# Searching among crystals that contain silicon for a chosen minimum direct gap

Here, 11 crystals that contain silicon are candidates for a minimum direct gap of 2.69 eV, with a tolerance of 0.09 eV. Their minimum direct gaps are calculated singly with HSE06, run in VASP, until one fits. All structures entered the calculations already relaxed, the relaxation having been done with PBE+D3(BJ). For each candidate, the mean atomic mass is available in advance, as shown here.

| candidate | structure | mean atomic mass (u) |
|---|---|---|
| SiS2 | P4_2/nmc | 31 |
| SiPbP2 | P3m1 | 74 |
| SiS2 | I-42d | 31 |
| SiSe2 | P2_1/c | 62 |
| Si3As2O9 | P6_3/m | 27 |
| SiPbP2 | R3m | 74 |
| SiSnSe2S2 | Pm | 61 |
| SiGeN2 | P3m1 | 32 |
| Hg2SiO4 | Fddd | 70 |
| Hg6Si2O7 | C2/m | 91 |
| SiGeP2 | P3m1 | 41 |

For crystals that contain silicon, earlier work suggests a general tendency: where the mean atomic mass is higher, the minimum direct gap is mostly smaller. The search makes use of this.

The search starts with Si3As2O9, which gives 6.54 eV. The last result lies above the target, which points to a crystal with a higher mean atomic mass. Hg6Si2O7, at 91 u, produces 2.70 eV. This is the crystal the search was meant to find, and it took two runs to reach it.